Target density of ZrTiSi4 (Amm2): determination of the biaxial strain in the (001) plane

At which biaxial strain in the (001) plane does the density of ZrTiSi4 (Amm2) reach 4.488 g/cm³, within 0.010 g/cm³? Calculations with PET-MAD-S 1.6 in UPET answer this. Settings other than 0, +1, +2 and +3 % are not available.

The first run, at 0 %, gives 4.511 g/cm³. Because stretching a crystal usually lowers its density, a value that is too high calls for a move to +2 %. That setting gives 4.391 g/cm³. The target lies between the results at 0 % and +2 %, so the next run is at +1 %, between them. It gives 4.452 g/cm³. The search ends without a match. Settings 0 % and +1 % are neighbours whose results bracket 4.488 g/cm³, yet both fall outside the tolerance. Closest is 0 %, at 4.511 g/cm³, and a straight line between the two results meets the target near +0.4 %.

All runs described above, in order of execution:

```
strain (%)  density (g/cm³)
0                     4.511
2                     4.391
1                     4.452
```